## Pressure as a means to set the volume per atom of Sc2Ge2O7 (C2/m)

At which pressure does the volume per atom of Sc2Ge2O7 (C2/m) come to 11.84 Å³, within 0.05 Å³? This is answered with r2SCAN in VASP 6.6.1. The calculations cover only the settings 0, 3, 6, 9 and 12 GPa.

The search starts at 0 GPa. This gives 12.55 Å³. So far the value is too high. It is known that pressure lowers the volume per atom. The search therefore moves to 3 GPa, which gives 12.31 Å³. A linear estimate from the last two runs puts the target near 8.9 GPa. The closest available setting is 9 GPa, which gives 11.86 Å³. This meets the target of 11.84 Å³ within the tolerance. The search is complete.